Among 12 crystals of space group R-3m, I searched for one whose longitudinal speed of sound equals 4.81 km/s to within 0.10 km/s, using SevenNet-0 calculations in SevenNet 0.13.0, one candidate at a time. The mean atomic mass of each candidate is already known and is listed in the following table.

| candidate | mean atomic mass (u) |
|---|---|
| MnFeCo3Ni3 | 57.96 |
| ZnCdO2 | 52.45 |
| Al2Tl2SO3 | 67.85 |
| Cr3FeCo2O8 | 32.69 |
| Eu2TeSe | 127.62 |
| Al4Co | 33.37 |
| Nb2V3Mo | 72.43 |
| Co3NiPd4 | 82.65 |
| NbCrC2 | 42.23 |
| Mg6ZnSe7 | 54.57 |
| Zr2Hf3N5 | 78.80 |
| K2ZnS2O6 | 27.61 |

For crystals of space group R-3m, earlier calculations show that the longitudinal speed of sound mostly falls as the mean atomic mass rises: a higher mean atomic mass usually comes with a lower longitudinal speed of sound. This guided my choice.

1. Starting with NbCrC2, I obtain 7.26 km/s.
2. To bring the result down, I turned to Co3NiPd4, which has a higher mean atomic mass of 82.65 u. Its result is 4.86 km/s.

With this result, the crystal meets the target value 4.81 km/s, and no further candidates were needed.